Aim: among 14 crystals of space group I-42m, find one with a band gap of 3.29 eV, within 0.20 eV. Candidates are calculated one by one with HSE06 in the unnamed code. Geometries come from an earlier relaxation with PBE. The mean atomic mass is already known for each candidate:

\begin{tabular}{lr}
\hline
candidate & mean atomic mass (u) \\
\hline
BaSrRu2O6 & 52.31 \\
ZnAg2SnS4 & 66.01 \\
Cu2ZnSnS4 & 54.93 \\
Na3VO4 & 22.99 \\
Zr3HfS8 & 59.05 \\
SrTi2PbO6 & 48.65 \\
SrCaTi2O6 & 31.94 \\
SrCaSn2O6 & 46.11 \\
GaCd2CuS4 & 60.79 \\
CdCu2SnS4 & 60.81 \\
Zn2InCuSe4 & 78.13 \\
Na3PO4 & 20.49 \\
SrCaHf2O6 & 58.07 \\
Na3BiO4 & 42.74 \\
\hline
\end{tabular}

For crystals of space group I-42m, mean atomic mass and band gap have mostly moved in opposite directions in earlier results: a higher mean atomic mass, a smaller band gap. Candidates are picked accordingly.

The first candidate, SrCaTi2O6, gives 3.61 eV. The result is too high. The next candidate is SrCaSn2O6, with a higher mean atomic mass of 46.11 u. It gives 3.32 eV. This crystal meets the target within tolerance, found after two runs. End of search.